Finding the biaxial strain in the (0001) plane that gives W2Mo2Se5S3 (P3m1) its wanted effective electron mass

For W2Mo2Se5S3 (P3m1), we search for the biaxial strain in the (0001) plane that brings the effective electron mass to 0.53 mₑ, within 0.01 mₑ. Each run uses LDA in PySCF. Before these calculations, the crystal structures were relaxed with PBE+D3(BJ). The available runs use -3, -2, -1 and 0 %, and nothing lies in between.

Starting at 0 %, we find 0.58 mₑ. The search starts at the end of the available range, but the value there is too high. As a result, every remaining candidate lies on one side, and −2 % comes next. It yields 0.49 mₑ. A linear estimate gives about −1.1 %. Since −1 % is the nearest available setting, we run it and get 0.53 mₑ. This meets the target of 0.53 mₑ within the tolerance, after three runs in total.